## Search over biaxial strain in the (010) plane for a target strain normal to the plane in LaYCuO4 (Aem2)

For LaYCuO4 (Aem2), the goal is a strain normal to the plane of 1.19 % within 0.20 %, and the biaxial strain in the (010) plane that gives it is sought through MACE-MPA-0 calculations in MACE. Runs are possible at -2.4, -1.2, +1.2 and +2.4 % only, so the answer has to be one of these settings.

At +2.4 %, the first run yields -2.02 %. It is known that a crystal that is stretched in a plane usually gets thinner across it. With the current value too low, this points to +1.2 %, and the result there is -1.04 %. Drawing a straight line through the last two results puts the target at about -1.5 %. Of the available settings, -1.2 % is nearest, and it gives 1.10 %. That result lies close enough to 1.19 %, so no further run is needed.